Aim: among 16 crystals that contain aluminium, find one with a volume per atom of 13.7 Å³, within 0.6 Å³. Candidates are calculated one by one with rev-vdW-DF2 in CP2K 2026.2.

Each candidate's mean atomic mass is known beforehand. The values are as follows.

<table>
<tr><th>candidate</th><th>structure</th><th>mean atomic mass (u)</th></tr>
<tr><td>Hf4ZnAl6Ag</td><td>C2/m</td><td>87.43</td></tr>
<tr><td>AlBP2</td><td>R3m</td><td>24.93</td></tr>
<tr><td>BaZrAl2O6</td><td>P2_1/m</td><td>37.85</td></tr>
<tr><td>ScAl4InN6</td><td>Cm</td><td>29.31</td></tr>
<tr><td>Al2TeC</td><td>R3m</td><td>48.39</td></tr>
<tr><td>Al2Cu5Rh</td><td>R-3m</td><td>59.33</td></tr>
<tr><td>Al2In2SbP3</td><td>Cmm2</td><td>62.29</td></tr>
<tr><td>La2AlPtSn2</td><td>Imm2</td><td>122.88</td></tr>
<tr><td>AlB3N4</td><td>P-43m</td><td>14.43</td></tr>
<tr><td>Nb6AlAu</td><td>Pm-3</td><td>97.67</td></tr>
<tr><td>Al2In2SbP3</td><td>Amm2</td><td>62.29</td></tr>
<tr><td>GaAlN2</td><td>P3m1</td><td>31.18</td></tr>
<tr><td>YAl2In3N6</td><td>Cm</td><td>47.61</td></tr>
<tr><td>Hf3Ti3Al2C4</td><td>P-3m1</td><td>65.09</td></tr>
<tr><td>AlIn4P5</td><td>R3m</td><td>64.11</td></tr>
<tr><td>Al3InSbP3</td><td>Pmm2</td><td>51.31</td></tr>
</table>

In earlier results for crystals that contain aluminium, the volume per atom was mostly larger where the mean atomic mass was higher. This rule, limited to crystals that contain aluminium, informs the selection.

Starting with GaAlN2, the result is 11.2 Å³. Below the target, so the search moves to a higher mean atomic mass. BaZrAl2O6, with 37.85 u, gives 14.2 Å³. BaZrAl2O6 gives 14.2 Å³, close enough to 13.7 Å³, after two runs in all.